**Selecting one of the crystals of space group Imm2 by band gap**

Which of 15 crystals of space group Imm2 has a band gap of 1.14 eV, within 0.09 eV? To answer this, candidates are calculated one after another using WC in GPAW. The crystal structures were relaxed beforehand with PBE, a different method from the one used for the values here.

The mean atomic mass is already known for every candidate and is listed below.

| candidate | mean atomic mass (u) |
|---|---|
| Ga4InP5 | 55 |
| GeAs2Te3S | 91 |
| SiSn | 73 |
| TiAl2Co2W | 67 |
| Ta2NbCo12Mo | 79 |
| Ga3In2P5 | 59 |
| CaHfAl2O6 | 37 |
| Al2InAs2P | 58 |
| Sc2GeTe3S | 82 |
| SiGe3O8 | 31 |
| AlGa2P2N | 40 |
| BaRu2PbO6 | 64 |
| Ga5Bi3P2 | 104 |
| YAl2InO6 | 35 |
| Zn2CrTe3 | 94 |

Among crystals of space group Imm2, a higher mean atomic mass has mostly gone with a smaller band gap in earlier results. This trend is used to choose which candidate to try. Ga3In2P5 is taken first, and its band gap is 0.81 eV. This is too low, so a crystal with a lower mean atomic mass comes next: Ga4InP5, whose mean atomic mass is 55 u. It gives 1.12 eV. The result is within tolerance of the target, which identifies this as the crystal sought.